### Matching of a target minimum direct gap within a set of films that contain gallium

Which of 11 films that contain gallium has a minimum direct gap of 2.1 eV, to within 0.1 eV, is determined by calculating one candidate after another with PBE in VASP. The following table lists the mean nearest-neighbour distance of the candidates as determined in earlier calculations.

```
candidate          crystal structure                     film  mean nearest-neighbour distance (Å)
Ga2InSb2P(11-20)                P3m1                    4.3 Å                               2.5244
AlGaBiAs(11-20)                  R3m                   10.8 Å                               2.5548
Al2Ga3P5(11-20)                  R3m                    3.9 Å                               2.3036
GaAlN2(11-20)                    R3m                    6.3 Å                               1.8538
Ga4SbAs2P(010)                    Cm                   10.3 Å                               2.4493
GaAlSb2(010)                  Pmc2_1                   22.7 Å                               2.6791
AlGa4As5(11-20)                  R3m                    8.1 Å                               2.4686
Al2GaSb3(11-20)                 P3m1                    8.8 Å                               2.6825
Al3Ga2As2P3(100)                Imm2                    5.9 Å                               2.3833
AlGa3O6(100)                       –  12 Å, Al at the surface                               1.8763
Al2Ga3Sb2As3(100)              I-4m2                    4.2 Å                               2.4835
```

For films that contain gallium, a larger mean nearest-neighbour distance has been found in earlier results to go mostly with a smaller minimum direct gap, and the selection was guided accordingly. The calculation for Ga2InSb2P(11-20), chosen as the first candidate, gives 1.5 eV. As the value falls short of the target, a candidate with a smaller mean nearest-neighbour distance is chosen, namely Al2Ga3P5(11-20) (2.3036 Å), which yields 2.1 eV. This crystal is thus the one sought, and no further candidates were calculated. In total, two runs were made.